Searching crystals of space group Cm that contain selenium for a target band gap

I ask which of 10 crystals of space group Cm that contain selenium has a band gap of 0.677 eV, within 0.030 eV, and calculate the band gap one candidate at a time with LDA in VASP. All structures were relaxed with rVV10 prior to the calculations reported here. For guidance, the table below gives the known mean atomic mass of each candidate.

| candidate | mean atomic mass (u) |
|---|---|
| GeSn2Pb5Te2Se6 | 129.7 |
| WPbSe2S2 | 102.2 |
| HfVPd3Se10 | 89.2 |
| ReSnSe2S2 | 87.8 |
| Ge3Sn3Te3SeS2 | 91.7 |
| Ge5Sn2PbTe2Se6 | 96.0 |
| Ge3Sn2Pb3Te2Se6 | 112.9 |
| WSnSe2S2 | 87.4 |
| MoSnSe2S2 | 72.8 |
| Sn3Pb3Te3SeS2 | 125.3 |

For crystals of space group Cm that contain selenium, earlier results indicate that the band gap is mostly larger where the mean atomic mass is higher. This guides my choice.

I start with WPbSe2S2, whose band gap comes out as 0.000 eV. Too low. A crystal with a higher mean atomic mass comes next, namely GeSn2Pb5Te2Se6 at 129.7 u, which gives 0.660 eV. I therefore take this crystal as the one I was looking for, since its result meets the target within the tolerance. In total I made two runs.